The search concerns which of 13 crystals of two elements has a Fermi velocity of 6.36 ×10⁵ m/s to within 0.40 ×10⁵ m/s. Candidates are evaluated one by one using PBE in VASP.

For each candidate, the volume per atom obtained in earlier calculations is summarised in the table below.

```
candidate   structure  volume per atom (Å³)
SnPb        CsCl type                  30.1
AlW            P4/mmm                  15.5
MgIn3          I4/mmm                  25.4
Co3Pd      Cu3Au type                  12.1
ZrSi             Cmcm                  17.7
InNi          WC type                  16.8
VF2          fluorite                  11.6
MoGe2          I4/mmm                  15.4
NbC           WC type                  11.6
ZrNi        CsCl type                  16.6
TiGa3          I4/mmm                  15.9
MnFe        CsCl type                  11.1
Ni3Os          I4/mmm                  11.7
```

Candidates are selected on the basis that, for crystals of two elements, earlier results mostly link a larger volume per atom with a higher Fermi velocity.

The first candidate, ZrNi, yields a Fermi velocity of 4.30 ×10⁵ m/s.

Since this result is too low, a crystal with a larger volume per atom is selected next: ZrSi, with 17.7 Å³, which gives 4.79 ×10⁵ m/s.

As the result is too low, MgIn3 is calculated next, its volume per atom of 25.4 Å³ being larger. It yields 12.20 ×10⁵ m/s.

The wanted crystal could not be located among the candidates examined. It is inferred from the results and the governing rule that its volume per atom lies between 17.7 Å³ and 25.4 Å³, a range in which no untried candidate is found. Across the three runs performed, the closest value, 4.79 ×10⁵ m/s, was computed for ZrSi.